**Adjustment of uniaxial strain along z to reach a set minimum direct gap for MgSe (rock salt)**

Calculations with r2SCAN in the unnamed plane-wave code were used to find at which uniaxial strain along z the minimum direct gap of MgSe (rock salt) came to 3.47 eV, within 0.01 eV. Only the settings -3, -2.5, -2, -1.5, -1, -0.5 and 0 % were open to calculation.

A first calculation at 0 % yielded 3.44 eV. At the outermost setting, the first run had returned a value below the target. The search continued on the one remaining side with -0.5 %, which gave 3.47 eV. The result lay within the tolerance around the target of 3.47 eV, so no further run was made.